**Which of the crystals that contain niobium has the wanted formation energy?**

This example searches 13 crystals that contain niobium for a formation energy of −2.123 eV/atom, within 0.050 eV/atom. Using VASP 6.6.1 with PBE+D3(BJ), we calculate the candidates one by one.

Each candidate's mean nearest-neighbour distance has been calculated before, and the values are summarised below.

```
candidate	structure	mean nearest-neighbour distance (Å)
NbAs2	I4/mmm	2.755
NbWP2Cl2	P-6m2	2.552
NbPtTe2Se2	P2/m	2.615
TaNbW2S8	Pmm2	2.433
Ta3NbS8	Pmm2	2.462
Nb2TeSe2S	P3m1	2.582
TaNbW2Se7S	Pm	2.530
NbGaO4	P2/m	1.992
NbIBrO	C2	2.289
NbV2ReS8	P3m1	2.384
NbWTe2S2	R3m	2.546
TiNbI8	C2	2.687
TaNbSe3S	P3m1	2.551
```

Among crystals that contain niobium, earlier results show a general pattern: where the mean nearest-neighbour distance is larger, the formation energy is mostly higher as well. This helps guide the search. The first candidate is Nb2TeSe2S, with a formation energy of −0.810 eV/atom. This is above the target. A smaller mean nearest-neighbour distance should help. NbIBrO has a mean nearest-neighbour distance of 2.289 Å, and its result is −1.632 eV/atom. This is too high, so a crystal with a smaller mean nearest-neighbour distance comes next: NbGaO4, with 1.992 Å. It gives −2.103 eV/atom. This crystal therefore meets the target, and the search stops after three runs.